## Finding the pressure that gives NiPdSi2 (P2_1) a chosen lattice parameter a

The goal here is to find the pressure at which NiPdSi2 (P2_1) has a lattice parameter a of 4.569 Å, within 0.004 Å. We answer this with PET-OMat-S, using UPET. The set of allowed settings is limited to 0, 4, 8 and 12 GPa.

A first calculation at 0 GPa yields 4.591 Å.

To correct a value that is too high, we use the fact that pressure usually shortens the lattice parameters. This leads to 4 GPa, and the run gives 4.567 Å. This is within the tolerance, so the search ends after two runs.